Search over the biaxial strain in the (0001) plane for MgZnO2 (R-3m), target transverse speed of sound 3.880 km/s, tolerance 0.020 km/s. Method PBEsol, program Quantum ESPRESSO. Settings that can be run are limited to 0, +1.5, +3 and +4.5 %.

At 0 % the first run gives 3.995 km/s. The starting setting was the end of the available range, and its value was too high. The search can move in one direction only. Next: +1.5 %, giving 3.868 km/s. That meets the target 3.880 km/s within tolerance. Search stopped after two runs. The interpolated setting for exactly 3.880 km/s is about +1.36 %.